I now ask what biaxial strain in the (0001) plane brings the strain normal to the plane of TaWMoN3 (R3) to 0.9 %, allowing a tolerance of 0.1 %. To find out, I carried out a series of optB88-vdW calculations in VASP. The available data are limited to the settings -1.5, -0.75, +0.75 and +1.5 %.

I started the search at +1.5 %, where the value comes out as -0.9 %.
The value so far is too low. Since a crystal that is stretched in a plane usually gets thinner across it, I move to +0.75 %, which gives -0.5 %.
From the last two runs, a linear estimate puts the target at roughly -1.87 %. At -1.5 %, the nearest available setting, the result is 0.9 %.
The result falls within the tolerance, and three runs were enough to reach it.